The runs below search 14 crystals of space group P3m1 for one with an isotopically pure lattice thermal conductivity at 300 K of 31.3 W/(m K), within 1.0 W/(m K). Candidates are taken in turn, and each is calculated with PET-OMat-S in UPET.

Each candidate's mean atomic mass was already known, and these values are collected below.

```
candidate    mean atomic mass (u)
MgZnTe2                        86
In6SbP5                        80
Al3GaIn2P6                     47
GaInBP3                        48
SrMg2AsP                       48
Al2GaAs2P                      51
Cd5HgTe4Se2                   119
Al2InP3                        44
Ga8AsN7                        46
Al3Ga2InAs6                    65
ZnCd3Se4                       90
MgZn3Se4                       67
MgZn3Te4                       91
MgZn3S4                        44
```

For crystals of space group P3m1, earlier results show that the mean atomic mass and the isotopically pure lattice thermal conductivity at 300 K mostly move in opposite directions, with a higher mean atomic mass usually meaning a lower isotopically pure lattice thermal conductivity at 300 K. This pattern guided which candidates were tried.

The search begins with ZnCd3Se4, and the calculation gives 4.4 W/(m K). Being below the target, this calls for a lower mean atomic mass. The next candidate is therefore Al2InP3, whose mean atomic mass of 44 u leads to 31.1 W/(m K). With this the search ended, since this crystal meets the target of 31.3 W/(m K), after two runs in total.